For SrCO3 (R-3c), the transverse strain should reach -0.597 %, within 0.100 %. The task is to find the strain along [1-100] under uniaxial stress at which this happens. Each run is an r2SCAN calculation in VASP 6.6.1. The calculations can only be done at -3, -1.5, +1.5 and +3 %.

A first run is made at -1.5 %. It gives 0.640 %. So far the result is too high. Since a crystal that is stretched in one direction usually shrinks across it, the next setting should be +1.5 %. The run with +1.5 % gives -0.657 %. This result is within the tolerance of the target. The search ends here.